**Target volume per atom for CdPbSeS (R3m): a search over biaxial strain in the (0001) plane**

At which biaxial strain in the (0001) plane does the volume per atom of CdPbSeS (R3m) reach 23.70 Å³, within 0.03 Å³? I answer this with PBEsol calculations in VASP. The settings I can compute are limited to -0.8, 0, +0.8 and +1.6 %.

At +0.8 %, the result is 24.05 Å³.

So far the result is too high. Because stretching a crystal usually gives it more volume, the next run used -0.8 %. It gives 23.71 Å³. It matches the target of 23.70 Å³ within the tolerance. Search complete.